Sought is the crystal among 12 crystals of space group P3m1 with a density of 4.420 g/cm³, within 0.200 g/cm³. The density is calculated one candidate at a time with LDA in the unnamed plane-wave code. Each candidate is listed below together with its known mean atomic mass.

| candidate | mean atomic mass (u) |
|---|---|
| Pd2Te2SeS | 96.51 |
| Rb2KNb3O9 | 42.18 |
| Hg8Te2Se3S3 | 137.06 |
| Ga2Au2Se3S | 100.29 |
| Si3GeO8 | 23.74 |
| Sn2Se3S | 84.40 |
| Al2InAs3 | 65.59 |
| Mo2TeSe2S | 84.92 |
| Al2AsP | 39.96 |
| HfSeS | 96.51 |
| HfTiTaN3 | 74.89 |
| Al2InP3 | 43.62 |

Among crystals of space group P3m1, a higher mean atomic mass has mostly been found together with a higher density in earlier calculations, and the search is guided accordingly. HfTiTaN3 is calculated first, giving 12.213 g/cm³. The result is too high. Si3GeO8, whose mean atomic mass is lower at 23.74 u, follows and gives 2.241 g/cm³. From a straight line through the two latest results, a mean atomic mass of about 34.92 u is expected. Of the remaining crystals, Al2AsP (39.96 u) is nearest, giving 3.139 g/cm³. A straight line through the last two results puts the target at a mean atomic mass of about 63.10 u. Al2InAs3 comes nearest among those left (65.59 u) and gives 4.559 g/cm³. The crystal sought is thus identified after four runs.